The question addressed here is at which biaxial strain in the (0001) plane the density of CsPt2Se3 (R-3m) reaches 6.987 g/cm³, within 0.005 g/cm³, and it is answered by PBE calculations in GPAW. Calculations are available only at -0.5, 0, +0.5 and +1 %, so the answer can be given only in terms of these settings.

The search begins at 0 %, where the calculation yields 7.020 g/cm³.

It is established that stretching a crystal usually lowers its density. As the value found up to this point is too high, the search continued at +1 %, where the calculation gave 6.956 g/cm³.

A linear estimate based on the last two runs puts the target near +0.52 %. Since the closest setting available is +0.5 %, the run is made there, with a result of 6.990 g/cm³.

With this value inside the tolerance, the search is complete, having taken three runs in total.